Al2GeSe (I-42d): setting the volume per atom by biaxial strain in the (001) plane

At what biaxial strain in the (001) plane does the volume per atom of Al2GeSe (I-42d) reach 23.847 Å³, within 0.030 Å³? Calculations with PBEsol in the unnamed code answer this. Each run must use one of the listed settings. These are 0, +1, +2 and +3 %.

The first run, at +2 %, gives 24.077 Å³.
Our value is too high. Because stretching a crystal usually gives it more volume, the search moves toward +1 %. That run gives 23.856 Å³.
Close enough. The target of 23.847 Å³ is reached, and the search ends after two runs.